Adjustment of biaxial strain in the (0001) plane to reach the required mean nearest-neighbour distance of Ge3Bi2Te6 (R3m)

Calculations with r2SCAN+rVV10 in VASP were run to find the biaxial strain in the (0001) plane that brought the mean nearest-neighbour distance of Ge3Bi2Te6 (R3m) to 2.949 Å within 0.001 Å. No runs could be made outside the settings -0.5, 0, +0.5 and +1 %.

The starting point was -0.5 %. The result was 2.934 Å. Because stretching a crystal usually moves its atoms apart, and because the value so far was too low, the search continued with 0 %. This run gave 2.939 Å. The last two runs, joined by a straight line, indicated about +1.00 %. At +1 %, the closest available, the result was 2.948 Å. That value lay within the tolerance, and the search was closed.